The question is which of 9 crystals that contain fluorine has a minimum direct gap of 6.647 eV, to within 0.200 eV. We answer it with PBE calculations in GPAW, one candidate at a time.

We collect the volume per atom of the candidates, taken from earlier calculations, in the following table.

```
candidate  structure  volume per atom (Å³)
BaPdF4        I4/mcm                  18.1
SrBIF4         F-43m                  18.4
CaMgF4        P4/mmm                  12.2
K2Au2I3F3       Fmm2                  36.4
ScTl3F6        Fm-3m                  20.5
AlF3            R-3c                  11.4
K2NaScF6      P4/mmm                  16.1
Cs2ScInF6      Fm-3m                  21.2
Mg2ScSe3F      P-6m2                  18.7
```

Earlier results for crystals that contain fluorine show that those with a larger volume per atom mostly have a smaller minimum direct gap, and this trend guides the choice among the candidates.

The first candidate, Mg2ScSe3F, gives 1.505 eV.

This is too low, so we turn to a crystal with a smaller volume per atom: AlF3, with 11.4 Å³, gives 7.427 eV.

A linear estimate from the last two points suggests a volume per atom near 12.4 Å³. The closest remaining candidate is CaMgF4, at 12.2 Å³, giving 6.249 eV.

Search terminated without result. From the results so far and the search rule, the sought crystal should have a volume per atom between 11.4 Å³ and 12.2 Å³. None of the untried candidates falls in this interval. Closest value obtained: 6.249 eV, for CaMgF4.